Which pressure gives FeNi (P4/mmm) a lattice parameter a of 2.462 Å, within 0.003 Å? Runs with PBEsol in VASP 6.6.1 settle it. Runs are possible only at the following settings: 0, 3, 6 and 9 GPa.

Starting at 0 GPa gives 2.467 Å. The current value is too high. It is known that pressure usually shortens the lattice parameters. This points to 3 GPa, and the run there gives 2.454 Å. No setting meets the target. 0 GPa and 3 GPa are neighbours, and the target lies between their results, but neither is within the tolerance. The closest is 0 GPa, with 2.467 Å. A straight line between the two results reaches 2.462 Å at about 1.2 GPa.